## Selection by band gap within crystals of space group R-3

Which of 13 crystals of space group R-3 has a band gap of 7.09 eV, to within 0.20 eV? To answer this, candidates are calculated one after another with r2SCAN+D3(BJ), using the unnamed code. The volume per atom of each candidate is known from earlier calculations and is listed below.

```
candidate,volume per atom (Å³)
ZnSiSe3,21.29
GeSbTe3,32.71
La2MgHfO6,12.94
LiNbO3,10.94
NiPt2Se6,19.79
Lu2O3,14.27
MgAsSe3,24.70
Al2O3,8.84
LiTaO3,10.99
NaNbO3,12.59
ScSiSe3,24.18
MgTiO3,10.12
MgSiSe3,20.86
```

Among crystals of space group R-3, earlier results indicate that a larger volume per atom mostly goes with a smaller band gap. The selection of candidates is guided accordingly.

1. The first candidate is Lu2O3, whose band gap comes out as 4.28 eV.
2. As the value is too low, the search moved to a smaller volume per atom, taking Al2O3 (8.84 Å³). The outcome was 6.99 eV.

As this agrees with the target of 7.09 eV, the crystal in question is the one sought, found after two runs.